Screening crystals that contain oxygen by density

The task is to find, among 11 crystals that contain oxygen, one with a density of 3.63 g/cm³ within 0.20 g/cm³. Each candidate is calculated in turn with optB88-vdW in VASP.

Already available for every candidate is its mean atomic mass:

```
candidate        mean atomic mass (u)
Al2O3 (R-3)                     20.39
SnO2 (P4_2/mnm)                 50.24
SnO (P4/nmm)                    67.35
MgO2 (Pa-3)                     18.77
CdO (rock salt)                 64.20
HfO2 (rutile)                   70.16
HfO2 (Pca2_1)                   70.16
Al2O3 (R-3c)                    20.39
Cu2O (Pn-3m)                    47.70
BiClO (P4/nmm)                  86.81
TiO (WC type)                   31.93
```

Guide for the choice: in earlier results for crystals that contain oxygen, the density is mostly higher where the mean atomic mass is higher. Candidate one, BiClO, has a density of 7.58 g/cm³. Since the value is too high, the search moves to a lower mean atomic mass. The choice is Cu2O (47.70 u), which gives 6.00 g/cm³. Above the target: a lower mean atomic mass is needed, and Al2O3 (R-3), at 20.39 u, gives 3.72 g/cm³. This is the crystal that was looked for, so the search ends here.